For a set of 14 crystals of three elements, the task is to find one with an effective electron mass of 0.177 mₑ, within 0.040 mₑ. Candidates are calculated one by one with TASK in GPAW. The calculations used crystal structures that had been relaxed beforehand with PBE.

Values of band gap from earlier calculations are collected for all candidates in the following table.

```
candidate         structure  band gap (eV)
ZnSnO3                  R3c            2.4
ZnHgS2               P6_3mc            1.5
GaAlN2                 P3m1            4.0
Cd5Hg3Te8                Cm            0.9
ZrSnO4                 Cmmm            3.4
KNaCl2                P-3m1            8.5
SnPbO3     cubic perovskite            2.5
GaAlAs2               P-4m2            1.9
ZrCoP          half-Heusler            1.6
Ga4As3P               I-42m            1.6
Be2TeS                P-4m2            2.7
MgTlH3     cubic perovskite            2.1
MgCN2                  R-3m            5.3
GaAlN2                P-4m2            3.9
```

Earlier results for crystals of three elements show that those with a larger band gap mostly have a larger effective electron mass. This was used to guide the choice of the next candidate.

Starting with GaAlN2 (P-4m2), the calculated effective electron mass is 0.265 mₑ.

Since the value is too high, the next candidate is Be2TeS, with a smaller band gap of 2.7 eV. Its result is 0.296 mₑ.

The result of Be2TeS goes against the rule of thumb and lies further from the target, so the band gap does not explain everything. The search continues. Since the value is too high, the next candidate is MgTlH3, with a smaller band gap of 2.1 eV. Its result is 0.264 mₑ.

Too high, so a crystal with a smaller band gap is tried: ZrCoP, at 1.6 eV, which gives 1.826 mₑ.

The result for ZrCoP moved away from the target, against the rule of thumb, so the band gap is not all that counts. The search continues. Since the value is too high, the next candidate is Cd5Hg3Te8, with a smaller band gap of 0.9 eV. Its result is 0.075 mₑ.

From a straight line through the last two results, the target should lie at a band gap of about 0.9 eV. ZnHgS2, at 1.5 eV, is the nearest of those left and gives 0.163 mₑ.

This crystal is therefore the one the search was looking for.